## A screen of films with (110) faces that contain nitrogen for a chosen ionisation energy

To find a crystal among 13 films with (110) faces that contain nitrogen with an ionisation energy of 2.9 eV to within 0.1 eV, sequential PBEsol calculations were carried out in GPAW 26.7.0. Values of the band gap from earlier calculations were available for all candidates and are given below.

```
candidate        crystal structure                     film  band gap (eV)
Ca3BN3(110)                 P4/mmm                    7.5 Å           0.84
YN(110)                  rock salt                    6.9 Å           0.96
Ge2N2O(110)                 Cmc2_1                   19.7 Å           2.08
Ca2ZnN2(110)                I4/mmm                   10.0 Å           0.96
Mg2Si3GeN6(110)                  –  10 Å, Ge at the surface           2.10
Si2N2O(110)                      –    9 Å, N at the surface           3.66
H4BrN(110)                   P-43m                    8.4 Å           3.77
Ti2N2O(110)                 Cmc2_1                   15.4 Å           2.12
Si4AsN3O2(110)                   –   9 Å, As at the surface           0.87
Sc2InN3(110)                I4/mmm                    4.5 Å           1.04
MgSiN2(110)                  I-42d                   14.7 Å           2.77
LaVN2F2(110)                  Imma                   10.7 Å           1.47
NaNO2(110)                    Imm2                   11.9 Å           2.42
```

Candidates were chosen according to earlier findings for films with (110) faces that contain nitrogen, in which a larger band gap mostly accompanied a higher ionisation energy.

First, 4.7 eV was obtained for Ti2N2O(110). As the result was too high, Ca3BN3(110) followed, with a smaller band gap of 0.84 eV. It gave 2.9 eV. This crystal was accordingly the one sought, and no further candidates were examined after two runs.